### Pressure as a handle on the mean nearest-neighbour distance of YSc4GaN6 (P4mm)

For YSc4GaN6 (P4mm), the task is to tune the pressure until the mean nearest-neighbour distance is 2.147 Å to within 0.001 Å. The calculations were done with PET-MAD-S 1.6 in UPET 0.3.1. Only 0, 3, 6 and 9 GPa are available as settings for the runs, so intermediate values can't be checked directly.

Starting at 0 GPa, the result is 2.158 Å. The current value is too high, and pressure usually brings the atoms closer together. That makes 6 GPa the sensible next step. It gave 2.147 Å. Good enough, as it's inside the tolerance, and the search ends there.